A target work function among films with (10-10) faces that contain yttrium

Among 11 films with (10-10) faces that contain yttrium, we look for one with a work function of 3.03 eV, within 0.05 eV. The work function is calculated for one candidate at a time with PBEsol in GPAW.

The starting point is the mean nearest-neighbour distance of each candidate, which earlier calculations have already supplied:

```
candidate        crystal structure                    film  mean nearest-neighbour distance (Å)
CsY(10-10)                       –  8 Å, Cs at the surface                               3.4875
LuY(10-10)                    R-3m                   6.0 Å                               3.2378
Cs5Rb2Y7(10-10)                  –  8 Å, Rb at the surface                               3.4892
YInBiTe3(10-10)                  –   8 Å, Y at the surface                               2.9708
Y(10-10)                       hcp                   9.3 Å                               3.4142
YGaPb(10-10)                 P-62m                   6.6 Å                               2.8657
YAgSi(10-10)                 P-62m                  12.0 Å                               2.7272
Cs5Na2Y7(10-10)                  –  8 Å, Na at the surface                               3.5135
Cs5K2Y7(10-10)                   –   8 Å, K at the surface                               3.4918
LiYSi(10-10)                 P-62m                  12.0 Å                               2.7338
YGaPt(10-10)                 P-62m                   6.3 Å                               2.6806
```

For films with (10-10) faces that contain yttrium, earlier results suggest a useful rule: where the mean nearest-neighbour distance is larger, the work function is mostly smaller. This helps decide which candidate to try.

We start with Cs5K2Y7(10-10). Its work function is 2.41 eV. Since the value falls short, the search moves to LuY(10-10), whose mean nearest-neighbour distance of 3.2378 Å is smaller. It gives 3.03 eV. This is close enough to the target of 3.03 eV, so this crystal is the one the search was looking for, found after two runs.